Using VASP with r2SCAN+D4, we search for the number of layers at which SbBr3 (R-3) reaches a band gap of 2.950 eV, within 0.020 eV. Before these calculations, the structures had been relaxed with another method, r2SCAN+D3(BJ). Calculations are available only at the following settings: 1, 2, 3 and 4 layers.

We start at 2 layers and obtain 3.131 eV. The value is too high. Since one run cannot tell us in which direction to move, we try a second setting, 3 layers, and obtain 2.997 eV.

The last step went the right way but not far enough, so the next run is at 4 layers, further on. It gives 2.941 eV. The result lies within the tolerance, so no further runs are needed.